The biaxial strain in the (110) plane required for a given volume per atom of AlBP2 (P-4m2)

The volume per atom of AlBP2 (P-4m2) depends on the biaxial strain in the (110) plane. The setting at which it reaches 15.73 Å³, within 0.02 Å³, is located here by calculations with PBE in VASP. It should be understood that results can be obtained solely at -2.25, -1.5, -0.75 and 0 %.

The initial run is made at 0 %. It gives 16.01 Å³.

At this stage the result is too high. It is known that stretching a crystal usually gives it more volume, and the search therefore moves to -0.75 %, where the value is 15.87 Å³.

According to a straight line through the last two points, the target lies at about -1.50 %. Of the available settings, -1.5 % is nearest. It yields 15.73 Å³.

This value lies within the tolerance, so no further runs are needed.